# SnTe (rock salt): steering its pressure with the isotropic strain

For SnTe (rock salt), the goal is a pressure of -0.64 GPa, with a tolerance of 0.10 GPa. The setting to vary is the isotropic strain, and each run is an r2SCAN calculation in the unnamed code. The available runs cover +0.5, +1, +1.5, +2, +2.5 and +3 % and nothing in between.

We start at +1 % and obtain -1.23 GPa.

It is known that compressing the lattice raises the pressure. With the current value too low, the search moves to +0.5 % and obtains -0.64 GPa.

The value meets the target of -0.64 GPa within the tolerance. The search is complete after two runs.